Wanted is the share of Sn replaced by Si at which the shear modulus of SnO2 (rutile) comes to 210.95 GPa, give or take 6.00 GPa. The answer comes from calculations with PBEsol in VASP 6.6.1. The available settings are limited to 0, 25, 50, 75 and 100 %.

The search begins at 0 %, which gives 87.13 GPa. The first run used an end setting. Its result is too low. So the remaining candidates all lie on one side. The run at 50 % comes next. It yields 94.95 GPa. The value moved the right way but is still short of the target. Going on to 75 % gives 149.41 GPa. That moved toward the target but stopped short. A run further on, at 100 %, gives 211.34 GPa. This lies within the tolerance. The search ends after four runs.